We searched 8 crystals of space group R-3m that contain palladium for one with a maximum zone-centre phonon frequency without LO shift of 469.49 cm⁻¹, within 20.00 cm⁻¹, computing the maximum zone-centre phonon frequency without LO shift of each candidate in turn with PBEsol in the unnamed code. Earlier calculations give the bulk modulus of each candidate, listed below.

```
candidate,bulk modulus (GPa)
Na4PdPt,22.4
Hf2Al3Pd,141.6
PdIrO2,210.0
K4PdPt,14.4
Rb4PdPt,13.0
Cs4PdPt,12.5
Pd5Pt3,237.5
CuPdO2,180.2
```

Among crystals of space group R-3m that contain palladium, a higher bulk modulus has mostly gone with a higher maximum zone-centre phonon frequency without LO shift in earlier results, and this guides which candidate to try.

A first calculation for Cs4PdPt yields a maximum zone-centre phonon frequency without LO shift of 61.49 cm⁻¹. The value is below the target, and the next candidate therefore has a higher bulk modulus. For CuPdO2, with 180.2 GPa, the result is 597.07 cm⁻¹. Joining the last two results by a straight line suggests a bulk modulus of roughly 140.3 GPa. The closest remaining candidate is Hf2Al3Pd, at 141.6 GPa, which yields 475.24 cm⁻¹. This lies within the tolerance around the target of 469.49 cm⁻¹, so this crystal is the one sought, found after three runs.